This section follows a search among 10 films with (010) faces for an ionisation energy of 8.7 eV, within 0.2 eV, in which the candidates are calculated one at a time with HSE06 in VASP. Before these calculations were made, the structures had been relaxed with a different method, PBE.

The band gap of each candidate is already known from earlier calculations and is listed in the following table.

| candidate | crystal structure | film | band gap (eV) |
|---|---|---|---|
| SiCO4(010) | – | 8 Å, O at the surface | 7.585 |
| SiGeO4(010) | P2_12_12 | 9.4 Å | 4.917 |
| MgSiN2(010) | Pna2_1 | 9.7 Å | 4.136 |
| Al5SbAs3P(010) | Imm2 | 8.2 Å | 1.448 |
| GaIn2Sb3(010) | Imm2 | 20.7 Å | 0.660 |
| SnS(010) | Pnma | 6.0 Å | 1.332 |
| Y3Sc2InN6(010) | – | 7 Å, Y at the surface | 1.861 |
| Mg2TeS(010) | Cm | 10.8 Å | 3.117 |
| Si2N2O(010) | Cmc2_1 | 8.3 Å | 4.325 |
| TiO2(010) | Pbca | 13.9 Å | 3.769 |

In earlier results for films with (010) faces, the band gap and the ionisation energy have mostly risen together, so that a larger band gap points to a higher ionisation energy. This serves as a guide for the search.

We begin with SiCO4(010), for which the calculation gives 9.9 eV. Being too high, this points towards a smaller band gap. The candidate SiGeO4(010), with a band gap of 4.917 eV, gives 8.7 eV. This meets the target 8.7 eV within the tolerance, and the search among the crystals concludes after two runs.